## Search for the biaxial strain in the (100) plane that gives Li2AgCl3 (Immm) the wanted density

At which biaxial strain in the (100) plane does the density of Li2AgCl3 (Immm) reach 3.50 g/cm³, within 0.01 g/cm³? This was determined with PBEsol calculations in VASP. Only the settings 0, +0.8, +1.6 and +2.4 % were accessible in the calculations.

Starting at 0 %, the calculation yields 3.52 g/cm³. The value obtained so far is too high. Since stretching a crystal usually lowers its density, the next run uses +1.6 %, which gives 3.46 g/cm³. A straight line through the last two runs reaches the target at about +0.53 %. The nearest available setting is +0.8 %, which gives 3.49 g/cm³. Since this is within the tolerance, no further runs are needed, and the search is complete after three runs.